Calculations with PBE in GPAW were run on one candidate at a time to find which of 13 crystals that contain aluminium had a band gap of 0.94 eV, within 0.07 eV. Before these calculations, the structures had been relaxed with PBEsol. Each candidate is listed below with its mean atomic mass, which was known before the search.

```
candidate          mean atomic mass (u)
AlW2Mo2S8 (Imm2)                  64.85
AlGa3As2N2 (Cmm2)                 51.75
AlInSbP (R3m)                     73.63
Al3GaInAs5 (Cm)                   64.01
Al2InAs3 (I-4m2)                  65.59
Al3Sb2As (P3m1)                   66.56
Al6PN5 (Cm)                       21.91
GaAl3N4 (Pm-3m)                   25.84
YAl4N5 (C2/m)                     26.69
Al2SbP (R3m)                      51.67
AlGa5P6 (P31m)                    46.79
AlGaInN3 (Cm)                     42.26
YAlGa2P4 (Pm)                     47.40
```

Candidates were picked using a trend seen in earlier results for crystals that contain aluminium, where those with a higher mean atomic mass mostly showed a smaller band gap.

The first candidate was GaAl3N4, with a band gap of 1.98 eV.

The result was above the target, so the next candidate had a higher mean atomic mass. This was AlGa3As2N2 (51.75 u), which gave 0.00 eV.

A straight line through the last two results put the target at a mean atomic mass of about 39.45 u. Of the remaining candidates, AlGaInN3 came nearest, with 42.26 u, and it gave 1.33 eV.

The last two results, joined by a straight line, suggested a mean atomic mass of about 45.04 u. The next run was therefore for AlGa5P6, at 46.79 u, and gave 1.54 eV.

Against the rule of thumb, the value for AlGa5P6 lay further from the target, so mean atomic mass was not all that counted. More candidates followed. Being too high, the value called for a crystal with a higher mean atomic mass. Al2SbP, at 51.67 u, was chosen and gave 0.42 eV.

A straight line through the last two results gave about 49.40 u for the mean atomic mass at the target. The candidate left closest to this was YAlGa2P4, at 47.40 u, and it gave 0.95 eV.

This crystal met the tolerance, and the search ended with it. In total, six runs were made.